Search among 11 films that contain cadmium for an ionisation energy of 6.56 eV, tolerance 0.08 eV. Each candidate run separately with LAK in VASP. Geometry came from an earlier relaxation with r2SCAN, not with the method used here.

Earlier calculations give the band gap of each candidate. They are listed below.

```
candidate        crystal structure    film  band gap (eV)
HgCdTe2(11-20)                P3m1   6.9 Å            1.7
CdHgSeS(11-20)                P3m1   8.5 Å            1.7
MgCdS2(11-20)                 R-3m  15.2 Å            1.5
Cd2Pb3Se5(010)                C2/m  12.0 Å            1.5
BaCd2P2(10-11)               P-3m1  10.3 Å            1.7
Cd2TeS(11-20)                  R3m   8.7 Å            1.9
CdSeO4(100)                 Pmn2_1  13.1 Å            2.9
MgCd2Te2Se(010)                 Cm  11.2 Å            2.3
CdSb(010)                     Pbca  12.4 Å            0.8
CdS(11-20)                wurtzite   8.3 Å            2.5
Cd3Te2Se(010)                 Imm2  20.2 Å            1.5
```

We pick using a trend seen before in films that contain cadmium. Those with a larger band gap mostly have a higher ionisation energy. The trend is not assumed beyond films that contain cadmium.

1. Run 1 is Cd2Pb3Se5(010). Its ionisation energy comes out at 4.84 eV.
2. Too low a result points to a larger band gap, and MgCd2Te2Se(010), at 2.3 eV, is calculated next, yielding 5.87 eV.
3. Linear estimate for band gap: 2.8 eV. CdSeO4(100) is closest among those left, with 2.9 eV. Value 8.30 eV.
4. Linear estimate: band gap near 2.5 eV. Nearest remaining candidate is CdS(11-20), at 2.5 eV. Got 6.52 eV.

This is the crystal we were looking for. The search ends.